**Tuning the density of ScAlN2 (P4/mmm) by biaxial strain in the (100) plane**

The question is at which biaxial strain in the (100) plane the density of ScAlN2 (P4/mmm) reaches 4.235 g/cm³, to within 0.009 g/cm³. We answer it by calculation with PET-OMAD-S+D3(BJ) in UPET. We should keep in mind that runs can only be made at the following settings: -0.8, 0, +0.8 and +1.6 %.

A first run at 0 % yields 4.291 g/cm³. The value so far is too high. Since stretching a crystal usually lowers its density, the next setting should lie on the side this indicates, and so we take +1.6 %, which gives 4.175 g/cm³. A linear estimate from the last two runs puts the target at roughly +0.77 %. The nearest setting is +0.8 %, which gives 4.234 g/cm³. With this the target of 4.235 g/cm³ is reached within the tolerance, and the search ends after three runs.

It helps to have the runs side by side, so here they are in the order in which they were performed.

| strain (%) | density (g/cm³) |
|---|---|
| 0 | 4.291 |
| 1.6 | 4.175 |
| 0.8 | 4.234 |